## Finding the biaxial strain in the (0001) plane that gives C (P6_3/mmc) a target strain normal to the plane

For C (P6_3/mmc) we ask which biaxial strain in the (0001) plane gives a strain normal to the plane of -0.035 % within 0.004 %. The answer comes from a series of PBEsol calculations carried out in GPAW 26.7.0. Our choice is restricted to -2, -1, +1 and +2 %, because these are the only settings at which a run can be done.

The starting run at -1 % comes out at 0.031 %. So far the result is too high. We know that a crystal that is stretched in a plane usually gets thinner across it, and this tells us which side to move to. The next setting is +1 %, and it gives -0.026 %. We moved in the right direction, just not far enough. The next run, at +2 %, gives -0.047 %. No available setting meets the target. The neighbouring settings +1 % and +2 % bracket -0.035 %, yet neither result is within the tolerance. We keep +1 % as the closest, with -0.026 %, and note that a straight line between the two results crosses -0.035 % at about +1.4 %.